Which biaxial strain in the (100) plane gives ZrHfSe4 (C2/m) the wanted volume per atom

Goal: find the biaxial strain in the (100) plane at which the volume per atom of ZrHfSe4 (C2/m) reaches 24.90 Å³, within 0.03 Å³. Calculations with PBE+D3(BJ) in the unnamed plane-wave code are used to answer this. We can run at 0, +0.5, +1 and +1.5 %, with nothing in between.

Run 1, at +1 %, comes out at 24.71 Å³.

With the value too low and the fact that stretching a crystal usually gives it more volume, +1.5 % is the next setting to run. It yields 24.90 Å³.

That is within tolerance, so the search stops here.